# Mean nearest-neighbour distance of Rb3SbBr6 (Fm-3m) as a function of pressure

This search looks for the pressure that gives Rb3SbBr6 (Fm-3m) a mean nearest-neighbour distance of 3.0567 Å, with a tolerance of 0.0090 Å. All runs use r2SCAN in VASP. Runs are available only at 0, 1.5, 3 and 6 GPa.

The search starts at 0 GPa, which gives 3.1196 Å. So far the value was too high. The next setting, 3 GPa, lies on the side indicated by the fact that pressure usually brings the atoms closer together. Its result was 3.0093 Å. A linear estimate points to roughly 1.7 GPa, so the next run is at the nearest setting, 1.5 GPa. It gives 3.0557 Å. The target of 3.0567 Å is met within the tolerance, and the search is complete.